Target for Ta2Nb3N5 (C2/m): lattice parameter a of 10.35 Å, tolerance 0.01 Å. The setting varied is pressure. Calculations use PBEsol in the unnamed plane-wave code. The available settings are 0, 4, 8, 12 and 16 GPa, and no others can be run.

Starting at 8 GPa: 10.27 Å. Current result: too low. Because pressure usually shortens the lattice parameters, 4 GPa is the setting to try next. The run gives 10.31 Å. Drawing a line through the last two results gives about 0.0 GPa. At 0 GPa the result is 10.35 Å. The target is met within tolerance after three runs. No further runs.